Calculations with PET-OMAD-S in UPET were used to find, among 11 crystals that contain cobalt, one whose density is 6.0 g/cm³, within 0.2 g/cm³. One candidate was calculated at a time.

The candidates are listed below together with their mean atomic mass, known from before.

| candidate | structure | mean atomic mass (u) |
|---|---|---|
| CoCuSi4 | R-3m | 39.1 |
| GaCo2As | P2_1 | 65.6 |
| In3Co | P4_2/mnm | 100.8 |
| Al3CoNi2 | P4/mmm | 42.9 |
| TiAlCoCu | P4mm | 49.3 |
| Co2CuPtO4 | P2/m | 55.1 |
| CoMo | P4/mmm | 77.4 |
| Li3In2CoO6 | C2/m | 33.8 |
| Co2NiSi6 | Cmcm | 38.3 |
| TiAlCoRh | P4mm | 59.2 |
| CoNiCuMo | I-4m2 | 69.3 |

Among crystals that contain cobalt, earlier results indicate that the density is mostly higher where the mean atomic mass is higher. This served as a guide in the search.

The first calculation was done for TiAlCoCu and gave a density of 6.5 g/cm³. To bring the result down, CoCuSi4 was taken next, as its mean atomic mass of 39.1 u is lower. It gave 4.9 g/cm³. The last two results, joined by a straight line, reach the target at a mean atomic mass of about 46.1 u. The candidate nearest to this, Al3CoNi2 (42.9 u), gave 6.1 g/cm³. This crystal is therefore the one that was looked for, and the search was ended there.